The question is at which biaxial strain in the (001) plane the volume per atom of ErYV2O8 (I-4) reaches 11.811 Å³, within 0.030 Å³. Calculations with MACE-MPA-0+D3(BJ) in MACE are used to answer it. Calculations could be carried out only at the following settings: -1.5, 0, +1.5 and +3 %.

At 0 %, the result was 11.991 Å³.

The present result is too high, and because stretching a crystal usually gives it more volume, the appropriate side of the range is clear. The next run, at -1.5 %, returned 11.807 Å³.

The result agrees with the target of 11.811 Å³ within the tolerance, so no further runs are needed. The search took two runs.

Interpolating between the runs, exactly 11.811 Å³ would be reached at about -1.47 %.